## Progress on matching a set Young's modulus among crystals of space group P3m1 that contain sulfur

The question for this part of the work was which of 12 crystals of space group P3m1 that contain sulfur reaches a Young's modulus of 109.0 GPa, within 3.0 GPa. We answered it with PET-MAD-S 1.6 calculations in UPET, one candidate after another. Earlier calculations have already given the volume per atom for every candidate, and these values are collected in the following table.

```
candidate,volume per atom (Å³)
Zn2BeSeS2,18.9
Y2Nb2SeSN4,15.3
Cd2HgSeS2,26.8
Zn2Hg2SeS3,23.6
Mg4TeSe2S,27.1
InCuSeS,23.0
In2CS,20.9
MgZn5Se3S3,21.7
Mg6Se5S,25.7
MgHg5Se3S3,27.3
MgCd5Se3S3,26.6
Zn2Be2SeS3,17.7
```

Among crystals of space group P3m1 that contain sulfur, a larger volume per atom has generally gone together with a lower Young's modulus in earlier results, so the search was steered accordingly.

For MgZn5Se3S3, the first candidate, the Young's modulus turned out to be 74.9 GPa. That was lower than wanted, so the search continued with Zn2Be2SeS3, which has a smaller volume per atom at 17.7 Å³. Its result was 109.8 GPa. With this result the sought crystal had been found, and no further candidates were examined.